# The biaxial strain in the (001) plane that gives In2PtBi2 (C2/c) a chosen density

The target is a density of 10.57 g/cm³ for In2PtBi2 (C2/c), within 0.02 g/cm³. The setting to vary is biaxial strain in the (001) plane. Each run uses PET-OMat-S in UPET. The settings at which a calculation may be performed are restricted to 0, +1.2, +2.4 and +3.6 %.

The first result is 10.17 g/cm³. It comes from the run at +3.6 %. So far the result was too low. It is known that stretching a crystal usually lowers its density. That pointed to +2.4 % as the next setting. The run gave 10.31 g/cm³. A linear estimate from the last two runs points to about +0.2 %. The run at 0 % is the nearest possible. Its value is 10.56 g/cm³. The result 10.56 g/cm³ at 0 % is close enough to 10.57 g/cm³. It took three runs to get there.